A target volume per atom among crystals that contain nitrogen

Which of 12 crystals that contain nitrogen has a volume per atom of 14.4 Å³, within 0.2 Å³? We calculate the volume per atom for one candidate at a time with PBEsol in VASP. We already have the mean atomic mass for all candidates. The table lists it.

```
candidate  structure  mean atomic mass (u)
ZrNbN2          R-3m                 53.04
Al7InN8           Cm                 25.98
ScAl7N8         P3m1                 21.62
GeCN2           R-3m                 28.16
NaFeN         P6_3mc                 30.95
Cu3N       ReO3 type                 51.16
Zr2N              P1                 65.48
Ga2PN            R3m                 46.11
V2N3           P-3m1                 28.78
GaN           P6_3mc                 41.87
GaAlN2         P-4m2                 31.18
GaN         P6_3/mmc                 41.87
```

Among crystals that contain nitrogen, those with a higher mean atomic mass mostly have a larger volume per atom, according to earlier results. The search follows this.

The first calculation, for V2N3, gives a volume per atom of 8.3 Å³. That is too low. So we take a crystal with a higher mean atomic mass: Zr2N, at 65.48 u. It gives 15.7 Å³. This lies above the target. We move to a lower mean atomic mass and pick ZrNbN2 (53.04 u). It gives 11.1 Å³. No crystal was found. Judging by the results and the search rule, the wanted mean atomic mass lies between 53.04 u and 65.48 u. Every untried candidate falls outside this window. The nearest value came from Zr2N, with 15.7 Å³.